The question addressed was at which share of N replaced by P the mean nearest-neighbour distance of BN (zinc blende) attains 1.766 Å, within 0.020 Å. It was answered by SevenNet-l3i5 calculations performed with SevenNet. Calculations can be performed only at the following settings: 0, 25, 75 and 100 %.

The first run, at 100 %, gave 1.968 Å. A value above the target was obtained in the first run, which used a setting at one end of the range. The search is therefore continued on the one remaining side, with 25 %. The result is 1.640 Å.

A linear estimate from the two most recent runs gives about 54 %. Since 75 % is the nearest available setting, it was used. The result was 1.766 Å. The tolerance is met, and the search is concluded with three runs in total.

The runs are summarized below in chronological order.

| share replaced (%) | mean nearest-neighbour distance (Å) |
|---|---|
| 100 | 1.968 |
| 25 | 1.640 |
| 75 | 1.766 |